Finding one of the crystals that contain tin with the wanted band gap

We have been working through 15 crystals that contain tin to find one with a band gap of 3.535 eV, within 0.200 eV, by calculating the band gap of each candidate in turn with MS2 in VASP 6.6.1. All calculations start from structures that had previously been relaxed with PBEsol.

Below, each candidate appears with its mean atomic mass, which was available from the outset.

| candidate | mean atomic mass (u) |
|---|---|
| GeSn5N8 (Pm) | 55.6 |
| ZnNiSn2 (P-3m1) | 90.4 |
| Sn2Sb2Te5 (C2/m) | 124.3 |
| SnF2 (P4_12_12) | 52.2 |
| BaSn2PbO6 (Pmm2) | 67.8 |
| CuAuSn2 (P-3m1) | 124.5 |
| Si2SnO6 (C222) | 30.1 |
| CuSnSb2 (Heusler) | 106.4 |
| Hf3SnO8 (P-43m) | 65.2 |
| TiSiSn2O8 (P3m1) | 36.8 |
| SiGeSn2 (Pmm2) | 84.5 |
| GeSnO4 (P2_1/m) | 42.6 |
| CsRbSnF6 (P3m1) | 50.1 |
| Sn2CO6 (C2) | 38.4 |
| GeSn4C (Cm) | 93.2 |

Earlier results for crystals that contain tin show that those with a higher mean atomic mass mostly have a smaller band gap, and this was used to guide the choice of candidates. A first calculation, for SnF2, yielded a band gap of 3.110 eV. With the value below the target, we moved to GeSnO4, whose mean atomic mass of 42.6 u is lower, and found 1.666 eV. Against our expectation, GeSnO4 took us further from the target, which shows that the mean atomic mass is not the only factor involved. The search went on nonetheless. Since the value lay below the target, the next candidate was TiSiSn2O8, which has a lower mean atomic mass of 36.8 u, and its calculation returned 3.411 eV. That matches the target of 3.535 eV, and the search was complete.